### Search for a given density among crystals that contain magnesium

Among 10 crystals that contain magnesium, one is sought whose density equals 4.74 g/cm³, to within 0.10 g/cm³. Candidates are calculated one after another with PBE, using VASP 6.6.1. The candidates and their known values of the mean atomic mass are presented in the following table.

```
candidate	structure	mean atomic mass (u)
Mg2Zn2CdO5	R3m	37.18
LiMg6CrO8	P4/mmm	20.80
MgZn2Cd2S5	C2/m	54.02
Mg5Cd	C2/m	38.99
Mg2Ni3P	R-3m	42.61
Mg4Hg3O7	R-3m	57.93
MgHg3Pb2S6	P4/mmm	102.74
Mg2ZnO3	C2/c	27.00
MgZn3Pb2S6	P4/mmm	68.93
MgCd	CsCl type	68.36
```

Prior results for crystals that contain magnesium suggest that the density is mostly higher where the mean atomic mass is higher, and the search makes use of this relation. Starting with MgCd, the calculated density amounts to 5.25 g/cm³. The value lies above the target. The next candidate is therefore Mg4Hg3O7, with a lower mean atomic mass of 57.93 u, and its calculation yields 8.14 g/cm³. Against the expectation from the rule of thumb, Mg4Hg3O7 gives a value further from the target. The mean atomic mass is therefore not the sole factor, and the search proceeds. Since the value exceeds the target, the search turns to a crystal with a lower mean atomic mass, namely LiMg6CrO8 (20.80 u). The result is 3.67 g/cm³. A linear estimate from the last two results puts the target near a mean atomic mass of 29.69 u. Of the candidates still available, Mg2ZnO3, at 27.00 u, is closest, and its calculation yields 4.58 g/cm³. A straight line through the last two results places the target at a mean atomic mass of about 28.09 u. Among the remaining candidates, Mg2Zn2CdO5 comes nearest, with 37.18 u, and gives 4.69 g/cm³. This crystal thus satisfies the condition of the search, which ends here.